Matching a target elastic constant C11 within crystals of three elements

To find a crystal among 11 crystals of three elements with an elastic constant C11 of 267 GPa to within 20 GPa, sequential PBEsol calculations were carried out in VASP 6.6.1. The following table lists the candidates together with their volume per atom, taken from earlier calculations.

```
candidate  structure  volume per atom (Å³)
GaBN2          P-4m2                 8.358
Ta2WN3         P-62m                11.094
ZnCdO2         P-4m2                13.894
TiRu2Sn      Heusler                15.058
Ca3AuN         Pm-3m                21.724
Rb3NbO8        I-42m                16.496
Ti3Rh2Mo      P4/mmm                14.710
TlCuSe2        P-4m2                25.206
AlGaS3           R-3                17.511
Cu2BrCl         P3m1                20.169
LiMgBi        P4/nmm                22.660
```

Candidates were chosen according to earlier findings for crystals of three elements, in which a larger volume per atom mostly accompanied a lower elastic constant C11.

The first candidate was TlCuSe2, with a calculated elastic constant C11 of 86 GPa.

The result fell short of the target, so a candidate with a smaller volume per atom was calculated next. For Cu2BrCl, with 20.169 Å³, the result was 71 GPa.

The calculation for Cu2BrCl departed from the rule of thumb and moved the result away from the target, showing that more than the volume per atom mattered. We continued the search. To raise the result, we selected Ti3Rh2Mo, whose volume per atom of 14.710 Å³ was smaller, and obtained 273 GPa.

This value fell within the tolerance, so the crystal was accepted and the search was concluded.